Which of 15 crystals that contain tin has a maximum zone-centre phonon frequency without LO shift of 756.85 cm⁻¹, within 30.00 cm⁻¹? Candidates are calculated one at a time with SevenNet-0 in SevenNet.

Below, each candidate is listed with its known mean atomic mass.

| candidate | structure | mean atomic mass (u) |
|---|---|---|
| InAg7AuSn | Pm | 119 |
| Mn6GaSnC2 | P4/mmm | 54 |
| Cd2SnTe2Se | Imm2 | 113 |
| NbSnO4 | Cmmm | 46 |
| PrLuSn6 | P4/mmm | 129 |
| NiSnSb2 | R3m | 105 |
| KTiSn2O6 | Amm2 | 42 |
| CuAg2Sn | P3m1 | 99 |
| La4InSnPb4 | P4/m | 162 |
| HfSi2SnO8 | I-4 | 40 |
| BaSrHfSnO6 | P4/nmm | 62 |
| SnPbSO2 | I4mm | 78 |
| BaSnO2 | R3m | 72 |
| CuAgSn2 | P3m1 | 102 |
| Ti4Co3Ni5Sn4 | P-43m | 71 |

For crystals that contain tin, earlier results link the mean atomic mass to the maximum zone-centre phonon frequency without LO shift. Those with a higher mean atomic mass mostly have a lower maximum zone-centre phonon frequency without LO shift. The search makes use of this trend.

Candidate 1 is HfSi2SnO8. Its maximum zone-centre phonon frequency without LO shift is 851.61 cm⁻¹. The result is above the target. A higher mean atomic mass is chosen next: Mn6GaSnC2, with 54 u, which gives 578.05 cm⁻¹. Drawing a straight line through the last two results gives a mean atomic mass near 45 u. NbSnO4, with a mean atomic mass of 46 u, is the nearest candidate left and yields 653.05 cm⁻¹. Since the value is too low, KTiSn2O6 is taken next for its lower mean atomic mass of 42 u. The result is 761.53 cm⁻¹. This crystal meets the target within the tolerance. The search is complete.